### Picking out one of the crystals with the cubic perovskite structure that contain oxygen by its mean nearest-neighbour distance

The question is which of 11 crystals with the cubic perovskite structure that contain oxygen has a mean nearest-neighbour distance of 2.238 Å, within 0.004 Å. The mean nearest-neighbour distance is calculated for one candidate at a time with PBE+U in VASP 6.6.1. For all candidates the mean atomic mass is known in advance, as shown in the following table.

```
candidate  mean atomic mass (u)
SnPbO3                       75
ZrSnO3                       52
PbTiO3                       61
TiSnO3                       43
BaPbO3                       79
BaMoO3                       56
HfSnO3                       69
HfPbO3                       87
BaTiO3                       47
PbZrO3                       69
BaTaO3                       73
```

The choice of candidates is guided by earlier results for crystals with the cubic perovskite structure that contain oxygen, in which a higher mean atomic mass has mostly gone together with a larger mean nearest-neighbour distance. The first candidate is BaTaO3, and its mean nearest-neighbour distance comes out at 2.230 Å. Being too low, this calls for a candidate with a mean atomic mass that is higher. SnPbO3, at 75 u, gives 2.234 Å. This is the one we were after, which ends the search after two runs.